We look for a crystal among 9 crystals of space group I-4 with a band gap of 0.66 eV, to within 0.04 eV. Each run covers one candidate, with WC in FLEUR. Relaxation of the structures was done earlier, with PBEsol. The mean atomic mass of each candidate is already known:

```
candidate	mean atomic mass (u)
AlCdSbS4	55.6
Al2CdS4	42.1
Al5As4P	46.6
ZnCdGe2P4	55.9
GaTlCu2S4	66.2
AlGaIn2N4	47.8
MgCd2HgTe4	120.0
Ga2HgS4	66.9
Ga2HgSe4	93.7
```

For crystals of space group I-4, earlier results link a higher mean atomic mass mostly to a smaller band gap. The next candidate is chosen accordingly.

Starting with Al2CdS4, we obtain a band gap of 2.80 eV. The result is above the target, so the next candidate has a higher mean atomic mass. MgCd2HgTe4, at 120.0 u, gives 0.65 eV. This is the crystal that was looked for, and the search ends.